# Volume per atom of SnSeS (P3m1) as a function of biaxial strain in the (0001) plane

This section searches for the biaxial strain in the (0001) plane that gives SnSeS (P3m1) a volume per atom of 24.02 Å³, with a tolerance of 0.05 Å³. All runs use PBE+D3(BJ), as implemented in GPAW. Calculations are available only at -1.6, -0.8, 0, +0.8 and +1.6 %.

The first run, at +1.6 %, gives 24.46 Å³. The value so far is too high. Since stretching a crystal usually gives it more volume, the next setting is +0.8 %, which gives 24.25 Å³. From a linear estimate through the last two points, the target lies at about -0.08 %. The run at the nearest available setting, 0 %, gives 24.03 Å³. The result lies within the tolerance, so the search stops here.